Search among 13 crystals of space group P4mm for a density of 8.857 g/cm³, tolerance 0.400 g/cm³. Each candidate run separately with r2SCAN in the unnamed code.

Table of candidates with their known mean atomic mass:

```
candidate  mean atomic mass (u)
TiTaNb2                   103.7
HfPbO3                     86.7
Pt2SiGe                   122.7
SrCd2AsP                   83.7
TaAlCoIr                  114.8
TaW2Mo                    161.1
ZrTaV2Ge2                  86.6
Mn3Co3Pt2                  91.5
TiAlWMo                    88.7
ZrHfTi2N4                  52.7
Ti3SiCN3                   28.2
Hf2Sn2PI                  125.4
AgBiO2                     87.2
```

Among crystals of space group P4mm, earlier results link a higher mean atomic mass to a higher density in most cases. The choice follows this.

1. First calculation, ZrHfTi2N4: 8.087 g/cm³.
2. Too low a result points to a higher mean atomic mass, and SrCd2AsP, at 83.7 u, is calculated next, yielding 4.963 g/cm³.
3. SrCd2AsP does not follow the rule. Other factors besides mean atomic mass matter. Going on. Under target, so higher mean atomic mass next. Candidate Pt2SiGe, mean atomic mass 122.7 u. Result: 13.340 g/cm³.
4. Linear estimate: mean atomic mass near 101.8 u. Nearest remaining candidate is TiTaNb2, at 103.7 u. Got 9.693 g/cm³.
5. Linear estimate for mean atomic mass: 99.3 u. Mn3Co3Pt2 is closest among those left, with 91.5 u. Value 11.244 g/cm³.
6. Wrong direction with Mn3Co3Pt2, despite its mean atomic mass. Keep searching. Over target, so lower mean atomic mass next. Candidate ZrTaV2Ge2, mean atomic mass 86.6 u. Result: 9.016 g/cm³.

The crystal we looked for is found. The search ends.